Goal: find the strain along [010] under uniaxial stress that brings the volume per atom of RuSbS (P2_1/c) to 18.697 Å³ within 0.010 Å³, using PET-MAD-S 1.6 calculations in UPET 0.3.1. I can run the calculation at -0.75, 0, +0.75 and +1.5 % and at no other setting.

My first setting was 0 %, which gives 18.517 Å³. It is known that stretching a crystal usually gives it more volume. The value I have is too low, so I stepped to +1.5 % on the appropriate side and obtained 18.691 Å³. This is close enough to the target of 18.697 Å³, and the search ends after two runs.